We want the density of MgO (rock salt) to come to 3.49 g/cm³, give or take 0.01 g/cm³, by changing the biaxial strain in the (001) plane. Each run is a calculation with PBEsol in Quantum ESPRESSO. Only the following settings are available for runs: 0, +1, +2 and +3 %.

At 0 %, the starting point, the result is 3.59 g/cm³.

Because stretching a crystal usually lowers its density, a result that is too high points toward +2 %. Running at +2 %, we obtain 3.49 g/cm³. This result is close enough to the target of 3.49 g/cm³, and we stop here after two runs.